The aim is to find the pressure at which AlAs (zinc blende) has a density of 3.98 g/cm³ (tolerance 0.01 g/cm³). Calculations were run with SCAN in VASP. The available settings are limited to 0, 1.5, 3, 4.5 and 6 GPa.

A first calculation at 0 GPa returns 3.71 g/cm³.

The value so far is too low. Since pressure raises the density, the next run used 3 GPa, which gave 3.85 g/cm³.

A straight line through the last two runs reaches the target at about 5.8 GPa. The nearest available setting is 6 GPa, which gives 3.97 g/cm³.

This meets the target within the tolerance, and the search finished after three runs.